We have 9 crystals of space group Amm2 that contain phosphorus and want one whose bulk modulus is 59.4 GPa, plus or minus 5.0 GPa. One candidate at a time, we calculate it with PBEsol in VASP. From earlier calculations, we already know the formation energy of each candidate:

```
candidate   formation energy (eV/atom)
ZrPN3                           -0.941
AlIn3Sb2P2                      -0.124
GaIn3P4                         -0.230
Al2Ga2AsP3                      -0.450
B4AsP3                          -0.320
TiPN3                           -0.952
Ga3BP3N                         -0.318
Ga4Sb3P                         -0.134
HfPN3                           -1.017
```

Earlier results for crystals of space group Amm2 that contain phosphorus show that those with a higher formation energy mostly have a lower bulk modulus. That gives us a way to choose the next candidate. For the first run we take TiPN3 and get 184.0 GPa. We're over the target, so the next candidate should have a higher formation energy. AlIn3Sb2P2 has -0.124 eV/atom, and it comes out at 55.6 GPa. So this crystal is the match, and the search ends after two runs.